The search concerned 13 crystals of space group P-62m. A mean nearest-neighbour distance of 2.4899 Å, with a tolerance of 0.0300 Å, was to be found, and the candidates were calculated one at a time at the PBEsol level with the unnamed plane-wave code. The mean atomic mass, already known for each candidate, is listed in the following table.

| candidate | mean atomic mass (u) |
|---|---|
| Rb5AgTe3 | 102 |
| Ti5Ta | 70 |
| Si | 28 |
| TiTaSi | 86 |
| ScNiGe | 59 |
| K5AgTe3 | 76 |
| ScAgGe | 75 |
| Sc3Al3Ga2Pt | 61 |
| Cs5AgTe3 | 128 |
| NbN | 53 |
| CoRu2 | 87 |
| Ti6Si2B | 39 |
| ZrTiSi | 56 |

For crystals of space group P-62m, it was found earlier that the mean nearest-neighbour distance is mostly larger where the mean atomic mass is higher. This trend is used in selecting candidates.

The search was started with Ti5Ta. Its mean nearest-neighbour distance was found to be 2.8672 Å.

Since the last result was too high, a candidate with a lower mean atomic mass was taken. For Ti6Si2B (39 u), 2.4792 Å was obtained.

The target of 2.4899 Å is thus met within the tolerance, and the search is concluded after two runs.